Among 11 films with (001) faces, the one with an electron affinity of 1.00 eV, within 0.10 eV, was sought. The electron affinity was calculated for one candidate at a time at the HSE06 level with VASP. The atomic positions and cell parameters had been optimized with PBE before these calculations were performed.

Below, the band gap known from earlier calculations is tabulated for each of the candidates.

| candidate | crystal structure | film | band gap (eV) |
|---|---|---|---|
| Ru2Sb2TeS(001) | P2_1 | 12.0 Å | 0.15 |
| Si2SnO6(001) | – | 8 Å, Sn at the surface | 1.62 |
| Li2HIO(001) | Pnma | 9.9 Å | 4.73 |
| NaBiO2(001) | C2/c | 9.6 Å | 2.92 |
| Mg2ZnO3(001) | Immm | 13.6 Å | 2.85 |
| GeSnO4(001) | P2/c | 5.1 Å | 4.30 |
| AlPO4(001) | P2_1 | 4.5 Å | 7.31 |
| MgO(001) | rock salt | 8.5 Å | 4.90 |
| PbS(001) | rock salt | 15.0 Å | 1.39 |
| TlI(001) | rock salt | 7.1 Å | 3.54 |
| Rb2KF3(001) | – | 8 Å, Rb at the surface | 6.07 |

The choice of the next candidate was based on earlier results for films with (001) faces, according to which a larger band gap is mostly accompanied by a smaller electron affinity. The first candidate was NaBiO2(001), for which an electron affinity of 2.37 eV was obtained. The value being above the target, the next candidate was MgO(001), which has a larger band gap (4.90 eV). It gave 1.47 eV. Fitting a straight line to the last two results pointed to a band gap of about 5.93 eV. Next was Rb2KF3(001), with 6.07 eV, the nearest available. Result: 0.84 eV. The search did not yield the wanted crystal. According to the rule followed and the results collected, its band gap should lie between 4.90 eV and 6.07 eV. No candidate that remains untried has a band gap in this interval. The closest result was obtained for Rb2KF3(001), for which 0.84 eV was computed.